Which of the 14 crystals of space group R3 has a band gap of 4.589 eV, to within 0.200 eV? The band gap is calculated for one candidate at a time with vdW-DF-cx in SIESTA. For reference, the table below lists the volume per atom of every candidate, taken from earlier calculations.

| candidate | volume per atom (Å³) |
|---|---|
| Al2GaInO6 | 10.03 |
| ScAl2InO6 | 10.46 |
| Al6AsP5 | 21.37 |
| Li2ZrWO6 | 10.88 |
| Mg2GeSnSe6 | 24.26 |
| GaIn3S6 | 21.59 |
| LaYScAlO6 | 12.40 |
| Sc2I3Br3 | 32.12 |
| Al3GaO6 | 9.00 |
| Co4Si3Ge | 11.10 |
| Sc2GaInO6 | 11.63 |
| ScAlGaInO6 | 10.81 |
| AlGaIn2O6 | 10.85 |
| KLiNb2O6 | 12.32 |

For crystals of space group R3, earlier calculations indicate that a smaller band gap mostly accompanies a larger volume per atom. The candidates are ranked accordingly.

The calculation for ScAlGaInO6, the first candidate, yields a band gap of 2.996 eV.

The last result is short of the target, so the search moves to Al3GaO6, which has a smaller volume per atom (9.00 Å³). It returns 4.530 eV.

This is the crystal the search was looking for, so it ends here.